Finding the biaxial strain in the (010) plane that gives ReMo3S8 (Pmm2) the wanted strain normal to the plane

I wanted to find the biaxial strain in the (010) plane at which ReMo3S8 (Pmm2) had a strain normal to the plane of 0.48 %, to within 0.09 %, and ran rev-vdW-DF2 calculations in VASP to find it. I was limited to runs at -1.6, -0.8, +0.8 and +1.6 %, so no intermediate settings were tried.

The starting point was −1.6 %, and the run there gave 0.85 %.
Since a crystal that is stretched in a plane usually gets thinner across it and the current value was too high, the next run went to −0.8 %. That run gave 0.43 %.
That matched the target of 0.48 % within the tolerance, so I stopped.